We want to find the biaxial strain in the (0001) plane at which ZnO (wurtzite) has a phonon-limited electron mobility at 300 K of 294.2 cm²/(V s), give or take 2.0 cm²/(V s). To find it, we run PBEsol calculations in Quantum ESPRESSO. Mobilities combine HSE06 bands (VASP) with GGA electron–phonon couplings (Quantum ESPRESSO). The available settings are limited to 0, +1.2, +2.4 and +3.6 %.

Starting at +1.2 %, the result is 310.8 cm²/(V s). Since the value is too high and one run shows no direction, we add a run at 0 %. It comes out at 316.2 cm²/(V s). Since the value moved away from the target, we go the other way to +2.4 %, which gives 294.8 cm²/(V s). This is close enough to the target, and no further runs are needed.